The question here is which biaxial strain in the (001) plane brings the minimum direct gap of In2Si2O7 (C2/m) to 4.525 eV, within 0.010 eV. I ran HSE06@PBE in GPAW 26.7.0 to find it. The geometries come from an earlier relaxation with PBEsol. The available runs cover -1, 0, +1 and +2 % and nothing in between.

My first calculation is at 0 %. It gives 4.696 eV. The value is too high. With a single run I cannot tell the direction, so I make a second run at -1 %, which gives 4.773 eV. By a linear estimate from the last two runs, the target lies near +2.2 %. I run the closest available setting, +2 %, and get 4.519 eV. That is close enough, so no further runs were needed.